Using LDA in VASP 6.6.1, the pressure was adjusted from run to run to bring the minimum direct gap of Zr2TiO6 (Immm) to 1.861 eV, within 0.005 eV. The available settings are limited to 0, 2.5, 5, 7.5 and 10 GPa.

At 0 GPa, the starting point, the result is 1.815 eV. An undershoot at the very first run, which used the outermost setting, leaves a single direction open. Moving one step in that direction, to 2.5 GPa, gives 1.839 eV. A straight line through the last two runs reaches the target at about 4.8 GPa. The nearest available setting is 5 GPa, which gives 1.862 eV. The result falls within the tolerance, which completes the search.

All of the runs described above are given in the following table, in the order in which they were made.

```
pressure (GPa)  minimum direct gap (eV)
0                                 1.815
2.5                               1.839
5                                 1.862
```